The aim is the pressure giving SiC (zinc blende) a maximum zone-centre phonon frequency without LO shift of 812 cm⁻¹, within 1 cm⁻¹, found by PBEsol+D3(BJ) calculations in Quantum ESPRESSO 7.5. The runs are restricted to 0, 2, 4 and 6 GPa.

Run one, at 0 GPa, gives 804 cm⁻¹.
The next run uses 4 GPa and gives 820 cm⁻¹. It lies on the only remaining side, because the first run, at an extreme setting, was too low.
A linear estimate places the target at about 2.0 GPa. The run at the nearest setting, 2 GPa, yields 812 cm⁻¹.
This meets the target within the tolerance and concludes the search.